The aim is to find the biaxial strain in the (001) plane at which FeB (Pnma) has a maximum atomic spin moment of 1.90 μB, to within 0.01 μB. Calculations use r2SCAN in VASP. The crystal structures were relaxed beforehand with PBEsol. Runs are possible only at -1.6, -0.8, 0, +0.8 and +1.6 %.

First run: 0 %, giving 1.96 μB. This lies above the target. A second setting, -1.6 %, is tried to find the direction. The result is 1.91 μB. That is close enough to 1.90 μB. No further runs are needed.